## Screening crystals that contain manganese by Fermi velocity

Among 11 crystals that contain manganese, one with a Fermi velocity of 3.1 ×10⁵ m/s, within 0.2 ×10⁵ m/s, was sought. Candidates were calculated one after another with PBE in VASP.

For reference, the candidates' mean nearest-neighbour distances from earlier calculations were as follows.

\begin{tabular}{lr}
\hline
candidate & mean nearest-neighbour distance (Å) \\
\hline
MnInNi2 (Heusler) & 2.6249 \\
MnAlAu2 (Heusler) & 2.7654 \\
MnRu (Cmmm) & 2.5563 \\
MnZnPd2 (Pmmm) & 2.6858 \\
Mn2CdHg (Heusler) & 2.8520 \\
MnInCu2 (Heusler) & 2.6879 \\
MnHg (CsCl type) & 2.8658 \\
Nb2Mn (P-3m1) & 2.6772 \\
MnAuIr2 (Pmm2) & 2.6568 \\
Mn2CrCo (Pmm2) & 2.4615 \\
MnFe (CsCl type) & 2.4341 \\
\hline
\end{tabular}

The search drew on earlier results for crystals that contain manganese, in which a larger mean nearest-neighbour distance mostly coincided with a higher Fermi velocity.

For MnInCu2, the first candidate, the result was 7.6 ×10⁵ m/s. Too high. A smaller mean nearest-neighbour distance was sought, and MnFe, at 2.4341 Å, gave 3.0 ×10⁵ m/s. It matched 3.1 ×10⁵ m/s within the tolerance, which identified it as the crystal looked for. The search took two runs.